### Finding the share of Te replaced by S that gives ZnHg2Te3 (Imm2) the lattice parameter c we want

So, for ZnHg2Te3 (Imm2): which share of Te replaced by S brings its lattice parameter c to 6.09 Å, to within 0.03 Å? We'll work it out with PBE, using the unnamed code. Keep in mind that the choices are 0, 33.3, 66.7 and 100 %. We can't do a run at any other setting.

Our first run is at 0 %, and it comes out at 6.50 Å. Here the first run already used the outermost setting and landed too high. With only one side left to try, we take 33.3 %, and the result is 6.26 Å. If you draw a straight line through the last two points, it reaches the target near 57 %. So we go to 66.7 %, the closest available, and get 6.08 Å. So we're within the tolerance, and that ends the search.